For LiGaO2 (R-3m), a volume per atom of 9.17 Å³ is wanted, with a tolerance of 0.01 Å³. The strain along [0001] under uniaxial stress is changed from run to run, and the volume per atom is calculated each time with PET-OMat-S in UPET 0.3.1. For this question, the settings at which runs can be carried out are -1.5, -1, -0.5 and 0 %, and no others.

To begin with, a calculation is made at -0.5 %. It gives 9.13 Å³.
A value that is too low has been obtained. As stretching a crystal usually gives it more volume, the next run is made at 0 %. This run yields 9.17 Å³.
The required accuracy has been reached, and the search is finished with two runs.